### Finding the biaxial strain in the (001) plane that gives VWSi2Ge2 (P4/mmm) a chosen in-plane stress

The aim is to find the biaxial strain in the (001) plane that brings the in-plane stress of VWSi2Ge2 (P4/mmm) to -6.16 GPa, to within 0.90 GPa. Each run is a calculation with PBEsol in Quantum ESPRESSO 7.5. Calculations are available only at -2, -1, +1 and +2 %.

Starting at -2 %, the result is -8.80 GPa.

So far the value is too low. It is known that more stretching needs more tensile stress, and this points to +1 % as the next setting. The calculation there gives 3.96 GPa.

By a linear estimate from the last two runs, the target lies at about -1.4 %. The closest setting that can be used is -1 %, and it gives -4.25 GPa.

The search ends without a match. Between -2 % and -1 %, two adjacent settings, the result crosses the target of -6.16 GPa, although neither comes within the tolerance. Of the two, -1 % comes closest with -4.25 GPa. Interpolating linearly gives a setting of about -1.4 %.